Question: which of these 10 crystals of space group Immm reaches a phonon-limited resistivity at 300 K of 5.11 μΩ cm, within 0.80 μΩ cm? We answer it with r2SCAN in the unnamed code, one candidate per run. Earlier calculations provide one more number per candidate, the Drude plasma energy. See the table.

| candidate | Drude plasma energy (eV) |
|---|---|
| NbMo3 | 7.6 |
| Cu2Ru | 6.5 |
| Hf2AlSi2 | 4.4 |
| WMo3 | 8.0 |
| Nb2CoSi2 | 3.7 |
| Ti3CN2 | 6.2 |
| ZrTi2C3 | 3.5 |
| Zr3CN2 | 6.8 |
| PdRh2 | 6.7 |
| Nb2PtSi2 | 3.5 |

Earlier results for crystals of space group Immm show a pattern. Those with a higher Drude plasma energy mostly have a lower phonon-limited resistivity at 300 K. This guides our choice.

The first candidate is Zr3CN2. The calculation gives 14.15 μΩ cm.

The result is too high. Next comes a crystal with a higher Drude plasma energy. We take WMo3 (8.0 eV) and get 5.62 μΩ cm.

This value is close enough to 5.11 μΩ cm. We have found our crystal.